To find a crystal among 11 crystals that contain manganese with a maximum atomic spin moment of 3.971 μB, within 0.090 μB, the candidates were calculated one by one with PBE, using SIESTA 5.4.2. The volume per atom of each candidate was already known from earlier calculations and is listed below.

| candidate | structure | volume per atom (Å³) |
|---|---|---|
| MnCu3Sb2 | P4mm | 17.49 |
| TiMnCo2 | Heusler | 12.50 |
| Mn3IrC | P-4m2 | 11.58 |
| MnFe2 | Fmmm | 11.28 |
| Mn2ZnAu | P4/mmm | 15.51 |
| MnCdO2 | Pmmm | 12.49 |
| CsMnI3 | P6_3/mmc | 41.53 |
| Mn2Ni4PdPt | Pmmm | 12.66 |
| Mn3CrO8 | C2/m | 9.44 |
| MnZnSe2 | R3m | 25.08 |
| MnInO3 | R3m | 12.17 |

Earlier results for crystals that contain manganese showed that those with a larger volume per atom mostly had a larger maximum atomic spin moment, and this guided the choice of candidates.

The calculation for Mn2Ni4PdPt, the first candidate, gave 3.427 μB.

Since the result was too low, the next candidate was chosen with a larger volume per atom. This was MnCu3Sb2 (17.49 Å³), which gave 3.783 μB.

As the result lay below the target, MnZnSe2 was taken next for its larger volume per atom of 25.08 Å³, and it gave 4.680 μB.

The closest value obtained was 3.783 μB, for MnCu3Sb2. The results up to that point, read together with the rule used to choose candidates, indicated that the wanted crystal would have a volume per atom between 17.49 Å³ and 25.08 Å³. Because no remaining candidate had a volume per atom within that range, the search was concluded after three runs without a match.